Tuning the lattice parameter a of LiZnAs (half-Heusler) through the pressure

We searched for the pressure that gave LiZnAs (half-Heusler) a lattice parameter a of 5.661 Å, within 0.010 Å. The calculations used r2SCAN+rVV10 in VASP. Runs were possible only at 0, 4, 8, 12 and 16 GPa.

The first run was at 16 GPa. It gave 5.554 Å. The current value was too low. The next step followed from the fact that pressure usually shortens the lattice parameters. We chose 12 GPa. It gave 5.615 Å. From the last two runs, a straight line gave about 9.0 GPa. We took 8 GPa, the closest available. It gave 5.687 Å. Results for the neighbouring settings 8 GPa and 12 GPa bracketed the target of 5.661 Å. Neither was close enough. The best was 8 GPa, with 5.687 Å. A straight line between the two results hit the target at about 9.4 GPa. No setting was found.

For reference, every run is listed below in the order it was made.

```json
[
  {"pressure (GPa)": 16, "a (Å)": 5.554},
  {"pressure (GPa)": 12, "a (Å)": 5.615},
  {"pressure (GPa)": 8, "a (Å)": 5.687}
]
```